Sought: the biaxial strain in the (001) plane at which Mn3WAs2P2 (Pm) has a maximum atomic spin moment of 2.005 μB, within 0.010 μB. Calculated with LDA in VASP 6.6.1. Structures were relaxed beforehand with PBEsol. The available settings are limited to 0, +1.2, +2.4 and +3.6 %.

The first run, at 0 %, gives 1.755 μB.

Run one, at the limit of the range, gave too low a value, which leaves the settings on one side. Of these, +1.2 % is next and yields 1.851 μB.

A straight line through the last two runs reaches the target at about +3.1 %. The nearest available setting, +3.6 %, gives 2.001 μB.

That is close enough to the target, so the search stops here.